The question to be answered is at which share of Sc replaced by Al the formation energy of Sc3InN4 (Pmmm) reaches −0.899 eV/atom, within 0.030 eV/atom. It is answered by calculations with MACE-MPA-0+D3(BJ) in MACE 0.3.16. Only a limited set of settings is available for the calculations, namely 0, 33.3, 66.7 and 100 %.

First, the calculation is carried out at 33.3 %. The result is −1.283 eV/atom. The value falls short of the target, but one run does not show which way to go. A further run at 0 % is made, and −1.545 eV/atom is obtained. The linear estimate from the last two runs is about 82 %. Since 66.7 % is the nearest available setting, it is chosen, and it gives −0.988 eV/atom. The last step went in the right direction but not far enough, so the setting is moved further, to 100 %. This gives −0.879 eV/atom. This is within the tolerance, and the search is ended.